For 11 crystals of space group P3m1 that contain carbon, the aim is to find one with a formation energy of 0.5845 eV/atom (tolerance 0.0400 eV/atom). The formation energy was obtained one candidate at a time, using AM05 in VASP 6.6.1.

For each candidate, volume per atom is already known from earlier calculations and is listed here:

```
candidate,volume per atom (Å³)
VGeSnC,17.81
NbAlCN,12.37
NbAlPC,15.80
TiGeSnC,18.32
NbMoSiC,12.93
TaSiC2,12.07
WMoSiC,12.25
GeSnPbC,22.32
NbVBC,10.23
Si2Ge3C,18.40
SnGeSiC,18.49
```

The choice was guided by a trend seen in earlier results for crystals of space group P3m1 that contain carbon: a larger volume per atom mostly comes with a higher formation energy.

For WMoSiC, taken as the first candidate, -0.1205 eV/atom is obtained. Too low a value is obtained, so the search moves to a larger volume per atom. VGeSnC, at 17.81 Å³, gives 0.7188 eV/atom. A straight line through the last two results puts the target at a volume per atom of about 16.92 Å³. Of the remaining candidates, NbAlPC comes nearest (15.80 Å³), and it gives -0.0559 eV/atom. No crystal meeting the criterion was identified in three runs. The required volume per atom is estimated to lie between 15.80 Å³ and 17.81 Å³, judging from the results obtained and the rule followed in the search. None of the candidates not yet computed has a value in that range. The best result was recorded for VGeSnC: 0.7188 eV/atom.